The aim is to find, among 11 crystals that contain germanium, one with a c-axis product of resistivity and mean free path of 9.034 ×10⁻¹⁶ Ω m², within 0.600 ×10⁻¹⁶ Ω m². We calculate the c-axis product of resistivity and mean free path for one candidate at a time with PBE in GPAW. From earlier calculations, the candidates have the following values of volume per atom:

```json
[
  {"candidate": "ZrWGe", "structure": "P3m1", "volume per atom (Å³)": 18.9},
  {"candidate": "HfNbGe2", "structure": "R-3m", "volume per atom (Å³)": 19.1},
  {"candidate": "TaWGe", "structure": "P3m1", "volume per atom (Å³)": 17.6},
  {"candidate": "TiTaGe2", "structure": "P4/mmm", "volume per atom (Å³)": 16.4},
  {"candidate": "TiTaGe2", "structure": "R-3m", "volume per atom (Å³)": 17.8},
  {"candidate": "LaFe2Ge2", "structure": "I4/mmm", "volume per atom (Å³)": 17.5},
  {"candidate": "Sc2Ge2B", "structure": "I4/mmm", "volume per atom (Å³)": 19.0},
  {"candidate": "ZrTaGe2", "structure": "R-3m", "volume per atom (Å³)": 19.3},
  {"candidate": "TiMoGe", "structure": "R3m", "volume per atom (Å³)": 17.8},
  {"candidate": "TaNbGe2", "structure": "R-3m", "volume per atom (Å³)": 18.2},
  {"candidate": "SrAl2Ge2", "structure": "P-3m1", "volume per atom (Å³)": 23.7}
]
```

Earlier results for crystals that contain germanium show that those with a larger volume per atom mostly have a larger c-axis product of resistivity and mean free path. This helps decide which candidate to try next. The first candidate is TiTaGe2 (R-3m), with a c-axis product of resistivity and mean free path of 15.029 ×10⁻¹⁶ Ω m². That is too high, so next comes a crystal with a smaller volume per atom: TaWGe, at 17.6 Å³. It gives 12.729 ×10⁻¹⁶ Ω m². The result is above the target, so the next candidate should have a smaller volume per atom. LaFe2Ge2, with 17.5 Å³, comes out at 9.254 ×10⁻¹⁶ Ω m². This crystal is the one we were after, and the search ends.